## A crystal with a given band gap among crystals of two elements

This section looks for a band gap of 2.130 eV among 15 crystals of two elements, with a tolerance of 0.100 eV. Calculations use revPBE+D3 in GPAW 26.7.0 and are done one by one. Before these calculations, all structures had been relaxed with PBE. We already have the mean atomic mass for every candidate, as follows.

```
candidate     structure  mean atomic mass (u)
Cu2Te              C2/c                    85
In2O3              C2/m                    56
Cu2Te      antifluorite                    85
Si3N4             Fd-3m                    20
GaP            wurtzite                    50
Cu2Te          I4_1/amd                    85
Ge3N4             Fd-3m                    39
In3Sn              Cmmm                   116
ZnS         zinc blende                    49
Si3N4            P6_3/m                    20
Na2S       antifluorite                    26
Mg3Sn              Cmmm                    48
SnC         zinc blende                    65
Cu2Te              Imm2                    85
Ga2O3              C2/m                    37
```

Among crystals of two elements, earlier results link a higher mean atomic mass to a smaller band gap in most cases. We use this to choose.

In3Sn is calculated first. The band gap is 0.000 eV.

The value is below the target, so we pick a lower mean atomic mass. SnC has 65 u and gives 0.754 eV.

To bring the value up, a crystal with a lower mean atomic mass is chosen. This is Ga2O3 (37 u), which gives 2.061 eV.

That is within the tolerance, so this crystal is the one sought. The search took three runs.